At which thickness of a film with (110) faces does the surface energy of TiO2 (I4_1/amd) reach 1.22 J/m², within 0.02 J/m²? We answer this with PBE calculations in CP2K 2026.2. The accessible settings are restricted to 4, 6.7, 9.3 and 12 Å.

Starting at 12 Å gives 1.09 J/m².

An end setting was tried first, and its result fell below the target. Settings on one side are left, so 9.3 Å is run next, yielding 1.12 J/m².

The step went the right way but not far enough, so 6.7 Å follows. It gives 1.22 J/m².

This satisfies the tolerance, and the search is complete after three runs.